At which biaxial strain in the (11-20) plane does the strain normal to the plane of ZrHfN2 (P-6m2) reach -0.653 %, within 0.100 %? Runs with PET-MAD-S 1.6 in UPET answer this. Runs are restricted to -3, -1.5, +1.5 and +3 %, and the search is confined to these settings.

Starting at +3 %, the result is -1.188 %. It is known that a crystal that is stretched in a plane usually gets thinner across it. Because the current value is too low, the next run used +1.5 % and obtained -0.619 %. That result is within the tolerance, and the search stops after two runs. Between the runs, interpolation puts exactly -0.653 % at about +1.59 %.